# Tuning the maximum zone-centre phonon frequency without LO shift of BN (zinc blende) by strain along [001] under uniaxial stress

This section determines the strain along [001] under uniaxial stress at which the maximum zone-centre phonon frequency without LO shift of BN (zinc blende) reaches 1056.69 cm⁻¹, within 1.00 cm⁻¹, using HSE06 calculations in the unnamed code. Calculations are available only at the settings 0, +1.2, +2.4 and +3.6 %.

The search begins at 0 %, where the result is 1081.78 cm⁻¹.

The value from the first run, made at the end of the available range, is too high. The search accordingly moves to the settings that remain on one side, beginning with +2.4 %, which gives 1066.25 cm⁻¹.

By a linear estimate through the last two points, the target lies at about +3.9 %. The next run therefore uses +3.6 % and gives 1057.33 cm⁻¹.

The target of 1056.69 cm⁻¹ is thereby met within the tolerance, and the search ends after three runs.

The runs described above are listed below in the order in which they were performed.

```
strain (%)  max. phonon at Γ, no LO shift (cm⁻¹)
0                                        1081.78
2.4                                      1066.25
3.6                                      1057.33
```